Searching crystals of three elements for a chosen minimum direct gap

We are looking for a crystal with a minimum direct gap of 1.71 eV, within 0.20 eV, among 14 crystals of three elements. The minimum direct gap of each candidate is calculated with HSE06@PBE in GPAW, one by one. Before these calculations, the structures had been relaxed with PBEsol. The mean atomic mass of every candidate is already known:

| candidate | structure | mean atomic mass (u) |
|---|---|---|
| AlBN2 | Pmc2_1 | 16.5 |
| Al5InSb6 | Pmm2 | 81.7 |
| HfSnO4 | Imma | 60.2 |
| Al7BN8 | P3m1 | 19.5 |
| Cd4HgTe5 | P3m1 | 128.8 |
| BaLiSb | P6_3/mmc | 88.7 |
| Al5InAs6 | P31m | 58.3 |
| ZrWO5 | I4mm | 50.7 |
| Sn2Bi2O7 | Fd-3m | 69.8 |
| Hf2SnO6 | P-3m1 | 63.5 |
| Y3AlO6 | Cm | 39.0 |
| Y5GaN6 | P-6m2 | 49.9 |
| W3MoO12 | P4 | 52.5 |
| Cd3SeS2 | P31m | 80.1 |

Past results for crystals of three elements point the way, since a higher mean atomic mass in these crystals has mostly come with a smaller minimum direct gap. The first candidate is Al5InAs6, with a minimum direct gap of 2.25 eV. The value lies above the target. A crystal with a higher mean atomic mass should help, so Sn2Bi2O7 (69.8 u) is next, giving 4.13 eV. Sn2Bi2O7 breaks the rule of thumb. Its result lies further from the target, which shows that the mean atomic mass alone does not decide the outcome. Since the result is too high, the next candidate has a higher mean atomic mass. This is Cd4HgTe5, at 128.8 u, and it gives 0.89 eV. The result is below the target, so we turn to a crystal with a lower mean atomic mass, namely BaLiSb (88.7 u), which gives 1.37 eV. Since the value falls short, we look for a lower mean atomic mass and choose Al5InSb6, with 81.7 u. Its result is 1.75 eV. That settles it: this crystal is the one we were after.